Adjustment of the mean nearest-neighbour distance of Li2AgGe (R-3m) by variation of the pressure

The mean nearest-neighbour distance of Li2AgGe (R-3m) is to be brought to 2.54 Å, within 0.01 Å, by choice of the pressure. Runs at several settings are calculated with r2SCAN in the unnamed plane-wave code. No settings other than 0, 1.5, 3 and 6 GPa are accessible for the runs.

At 0 GPa, a value of 2.62 Å is found in the first run. It is known that pressure usually brings the atoms closer together. With the current value too high, the search was therefore moved to 1.5 GPa, which gave 2.60 Å. From a straight line through the last two results, the target is expected near 6.0 GPa. The run is made at 6 GPa and gives 2.54 Å. The target of 2.54 Å is reached within the tolerance. No further settings were tried.